We want to find the biaxial strain in the (111) plane at which Au (fcc) has an in-plane stress of 0.893 GPa, to within 0.200 GPa. The calculations are done with PET-OMAD-S in UPET. The runs can only be carried out at the following settings: -1.5, -0.75, +0.75 and +1.5 %.

Run 1 is made at −0.75 %. Result: −0.948 GPa. Known from physics: more stretching needs more tensile stress. With the current value too low, the search moves to +1.5 % and obtains 1.461 GPa.

A straight line through the two latest points gives about +0.97 %. We run the nearest available setting, +0.75 %, and get 0.771 GPa. That is close enough to the target, and no further run is needed.